The task is to identify, from 16 crystals of space group R-3m, a crystal whose density equals 10.7 g/cm³ within 0.4 g/cm³. I proceed candidate by candidate, calculating the density with PET-MAD-S 1.6 in UPET 0.3.1.

To guide the search, I use the mean atomic mass, which is known for all candidates and given below.

```
candidate   mean atomic mass (u)
Ta2Nb2MoC5                  70.4
Ti8C5                       34.1
Y2In5N7                     60.7
NaInCl4                     46.6
CuAg                        85.7
WMoC2                       76.0
Zr4HfSe10                   88.9
HfWC2                       96.6
Pb2TeSe                    155.2
NaLi4F5                     14.6
Ti2Ta3V2C7                  58.9
Sc4AlN5                     27.7
Al7In                       38.0
Nb2SiC                      56.5
Ag4AsCl                     90.3
AuSn                       157.8
```

Among crystals of space group R-3m, a higher mean atomic mass has mostly gone together with a higher density in earlier results, and I let this guide my choice.

For Ti8C5, the first candidate, I obtain 4.6 g/cm³. This is too low, so I turned to a crystal with a higher mean atomic mass: HfWC2, whose mean atomic mass is 96.6 u. It gives 14.3 g/cm³. A straight line through the last two results puts the target at a mean atomic mass of about 73.4 u. Of the remaining candidates, WMoC2 comes nearest, at 76.0 u, and it gives 12.1 g/cm³. From the last two results, a linear estimate gives a mean atomic mass of about 62.9 u for the target. The candidate left with the closest mean atomic mass is Y2In5N7 (60.7 u), and it gives 7.7 g/cm³. A linear estimate from the last two results places the target near a mean atomic mass of 71.1 u. The closest remaining candidate is Ta2Nb2MoC5 (70.4 u), which gives 10.6 g/cm³. This crystal is the one sought, and five runs were enough to find it.